This search looked for the biaxial strain in the (100) plane at which HfV2H4 (I4_1/a) had a mean nearest-neighbour distance of 1.849 Å, within 0.001 Å. All runs used MACE-MPA-0 in MACE 0.3.16. Only the settings -2, -1, 0, +1 and +2 % were accessible to the calculations.

We started at −1 %, which gave 1.828 Å. The next setting followed from physics: stretching a crystal usually moves its atoms apart. As the value was too low, we ran +1 %, which gave 1.843 Å.

The last two runs, joined by a straight line, pointed to about +1.8 %. The next run was therefore made at +2 %, the nearest available setting, and gave 1.849 Å. This met the requirement, and no further runs were made.